The question is at which number of layers the band gap of CuI (P3m1) reaches 2.033 eV, within 0.020 eV. I approached it with PBE+D3(BJ) calculations in CP2K 2026.2. No settings other than 1, 2, 3 and 4 layers can be used for the runs.

At 2 layers, the calculation gives 1.769 eV. This falls short of the target. To find out which direction raises it, a second run at 3 layers was made, giving 1.665 eV. The direction was wrong, so I tried 1 layer on the other side instead, which gave 2.021 eV. With the result inside the tolerance, the search stops at this point.